The 12 candidates are crystals that contain indium, and the aim is a bulk modulus of 56 GPa within 6 GPa. Calculations use MACE-MPA-0 in MACE, one candidate per run.

Values of formation energy from earlier calculations are given for each candidate in the table below.

\begin{tabular}{lrr}
\hline
candidate & structure & formation energy (eV/atom) \\
\hline
In7Au4Sn & P-43m & -0.24 \\
In2CdGeO6 & P-6m2 & -1.45 \\
Al2In2Sb3As & Amm2 & -0.17 \\
LiInPb2O6 & P-31m & -1.26 \\
TiInN2 & C2/m & -0.55 \\
ScInCu2O4 & C2/m & -1.87 \\
Ga4InSb4P & I-4 & -0.18 \\
KSrIn3P4 & P-43m & -0.11 \\
Al2Ga3InSb4As2 & C2 & 0.03 \\
MgZnGa2In2O8 & Pm & -1.98 \\
In4B2Sb3As3 & C2 & 0.08 \\
Al2GaInO6 & P-3m1 & -2.47 \\
\hline
\end{tabular}

The choice was guided by earlier results for crystals that contain indium: where the formation energy is higher, the bulk modulus is mostly lower.

The search starts with MgZnGa2In2O8, for which a bulk modulus of 147 GPa is obtained. The result is too high, so a crystal with a higher formation energy is taken next: TiInN2, with -0.55 eV/atom. It gives 187 GPa. Against the rule of thumb, TiInN2 moved the result away from the target. Clearly the formation energy is not the only factor, and the search goes on. To bring the result down, In4B2Sb3As3 is calculated next, with a higher formation energy of 0.08 eV/atom. It gives 53 GPa. This crystal is the one sought, and the search ends.